Adjustment of biaxial strain in the (001) plane to reach a target in-plane stress in WMoS4 (Pm)

The search concerns WMoS4 (Pm) and asks which biaxial strain in the (001) plane brings its in-plane stress to 2.55 GPa, within 0.50 GPa. The answer is obtained from PBE+D3(BJ) calculations in VASP. Calculations are available only at -2.4, -1.2, +1.2 and +2.4 %.

Initially, a run is made at -2.4 %. It returns -5.75 GPa. More stretching needs more tensile stress, as is known. As the value so far is too low, the search continues with -1.2 %, which produces -2.88 GPa.

A straight line through the last two runs reaches the target at about +1.1 %. The nearest available setting lies at +1.2 %, where the result is 2.31 GPa. This is within the tolerance of the target, and the search ends here.